The aim is to find the shear strain between [100] and [010] at which PbF2 (P2_12_12_1) has a band gap of 5.89 eV, within 0.01 eV. The band gap is calculated with B3LYP in VASP. Before these calculations, all structures had been relaxed with PBEsol. Calculations are available only at 0, +2.25, +4.5 and +6.75 %.

The first run, at 0 %, gives 5.93 eV. With the extreme setting already giving too high a value, only settings in one direction are left to test. Next is +2.25 %, with a result of 5.90 eV. This meets the target of 5.89 eV within the tolerance, and no further runs are needed.